Screening crystals of space group Immm by bulk modulus

The aim is to find, among 16 crystals of space group Immm, a crystal whose bulk modulus comes to 58.4 GPa within 7.0 GPa. The bulk modulus of one candidate at a time is calculated with PET-MAD-S 1.6 in UPET. The table below shows the volume per atom of every candidate, as known from earlier calculations.

| candidate | volume per atom (Å³) |
|---|---|
| NbMo3 | 16.26 |
| Na9SbP2 | 22.39 |
| HfTi4N5 | 10.02 |
| Y2AlN3 | 12.73 |
| Ti2VC3 | 9.82 |
| Hf2TaC3 | 11.95 |
| VMo3 | 15.07 |
| AlMo3 | 15.47 |
| TiRu3 | 14.08 |
| InAs | 22.99 |
| Cd3Se2S | 22.00 |
| Hf3CN2 | 11.94 |
| Ga2InN3 | 10.49 |
| ScTi2N3 | 10.08 |
| Ti2NbN3 | 9.93 |
| Zn2Al3 | 15.56 |

The choice of candidates followed a trend seen in earlier results for crystals of space group Immm, where a larger volume per atom mostly comes with a lower bulk modulus.

The first candidate is NbMo3, which gives 170.1 GPa.

That result is too high, so the next candidate is a crystal with a larger volume per atom: InAs, whose volume per atom is 22.99 Å³. It gives 62.2 GPa.

This crystal is therefore the one the search was looking for, found after two runs.